# Searching among crystals of space group R3 that contain nitrogen for a given mean nearest-neighbour distance

Among 15 crystals of space group R3 that contain nitrogen, one is sought whose mean nearest-neighbour distance equals 1.965 Å to within 0.020 Å. Candidates are calculated one by one with r2SCAN in the unnamed code. The mean atomic mass of each candidate is already known and is listed below.

| candidate | mean atomic mass (u) |
|---|---|
| ZrHf3Mo2N6 | 75.22 |
| CrW3Mo2N6 | 73.29 |
| Ge3Sn3N8 | 49.01 |
| AlGa5N6 | 38.30 |
| ZrHf3W2N6 | 89.87 |
| WMoN2 | 76.95 |
| AlB2N3 | 15.10 |
| SiBPN4 | 17.99 |
| AlIn2N3 | 49.77 |
| Ga5InN6 | 45.62 |
| ScGa5N6 | 39.80 |
| AlGa2N3 | 34.74 |
| Y2Sc3GaN6 | 38.87 |
| Cr2W3MoN6 | 69.63 |
| CrWN2 | 65.96 |

In earlier results for crystals of space group R3 that contain nitrogen, the mean atomic mass and the mean nearest-neighbour distance mostly rise together: a higher mean atomic mass comes with a larger mean nearest-neighbour distance. The search uses this. For the first candidate, SiBPN4, the calculated mean nearest-neighbour distance is 1.494 Å. This is too low, so a crystal with a higher mean atomic mass is next: Cr2W3MoN6, with 69.63 u. It gives 2.111 Å. Joining the last two results by a straight line gives a mean atomic mass of about 57.41 u for the target. AlIn2N3, whose mean atomic mass is 49.77 u, is the nearest remaining choice and gives 1.992 Å. By a linear estimate from the last two results, the target corresponds to a mean atomic mass near 45.26 u. Ga5InN6, with 45.62 u, is the closest remaining candidate and gives 1.962 Å. The target was 1.965 Å. This crystal meets it within the tolerance, so the search stops here.